Which of these 8 crystals of space group R-3c that contain oxygen has a band gap of 6.48 eV, within 0.20 eV? We find out by calculating one candidate after another with MS2 in GPAW 26.7.0. All structures were first relaxed with PBEsol. The calculations here then started from them. The table lists the known mean atomic mass of each candidate.

```
candidate	mean atomic mass (u)
In2O3	55.5
GaBO3	25.7
CdCO3	34.5
Al2O3	20.4
LaFeO3	48.6
Ga2O3	37.5
YAlO3	32.8
AlBO3	17.2
```

In earlier results for crystals of space group R-3c that contain oxygen, mean atomic mass and band gap mostly move in opposite directions: a higher mean atomic mass, a smaller band gap. That tells us where to look.

1. The first run, for LaFeO3, gives 1.39 eV.
2. Too low. So next a crystal with a lower mean atomic mass: AlBO3, whose mean atomic mass is 17.2 u. It gives 6.45 eV.

That fits, so the search stops with this crystal after two runs.